I have 9 crystals of space group R3m to choose from, and I want one with a lattice thermal conductivity at 300 K of 76 W/(m K) within 2 W/(m K). I compute the lattice thermal conductivity at 300 K for one candidate at a time, with r2SCAN in VASP. The candidates are listed below with their known values of mean atomic mass.

| candidate | mean atomic mass (u) |
|---|---|
| InSiP | 57.96 |
| Si7Ge | 33.65 |
| Si7Sn | 39.41 |
| AlInBi2 | 139.94 |
| Al3In2As3P2 | 59.73 |
| AlBSbAs | 58.62 |
| AlGaSbAs | 73.35 |
| GaAlP2 | 39.66 |
| AlGaBi2 | 128.67 |

Among crystals of space group R3m, earlier results show that a higher mean atomic mass mostly goes with a lower lattice thermal conductivity at 300 K. I let this guide which candidate to try.

First I calculated GaAlP2, and the lattice thermal conductivity at 300 K is 55 W/(m K). The value is below the target. I therefore chose Si7Ge, with its lower mean atomic mass of 33.65 u, and got 76 W/(m K). This crystal is the one that matches the target of 76 W/(m K), so the search is complete.